### The elastic constant C44 across crystals of four elements and the choice of a candidate

The task is to identify, among 12 crystals of four elements, a crystal whose elastic constant C44 equals 13.9 GPa within 3.0 GPa. Calculations are performed with PBE in SIESTA 5.4.2 for one candidate at a time.

For each candidate, the volume per atom is already known from previous calculations, as the table shows.

| candidate | structure | volume per atom (Å³) |
|---|---|---|
| Ba2ZrSnO6 | P4/mmm | 15.056 |
| LiMgPdSn | F-43m | 17.520 |
| BaSrHf2O6 | Fm-3m | 14.617 |
| NiCu2AuSn4 | P3m1 | 19.757 |
| Sc2BiBrO4 | P4/mmm | 18.794 |
| Li2TaAsO6 | R-3 | 9.984 |
| Ca4Li2ZnCd | R-3m | 27.488 |
| Ba2YNbO6 | Fm-3m | 15.457 |
| Ba2Ag2SeC | P-6m2 | 25.622 |
| CaMn2AsP | P3m1 | 19.699 |
| Zn3HgSeS3 | P3m1 | 22.853 |
| MgZn2CdO4 | P3m1 | 13.463 |

The choice of candidate follows a trend seen in earlier results for crystals of four elements: where the volume per atom is larger, the elastic constant C44 is mostly lower. The search starts with Li2TaAsO6, whose elastic constant C44 is calculated to be 128.3 GPa. The result is above the target, so we continue with Ca4Li2ZnCd, a candidate with a larger volume per atom (27.488 Å³), and obtain 13.7 GPa. After two runs, Ca4Li2ZnCd is found to meet the target of 13.9 GPa, with a value of 13.7 GPa.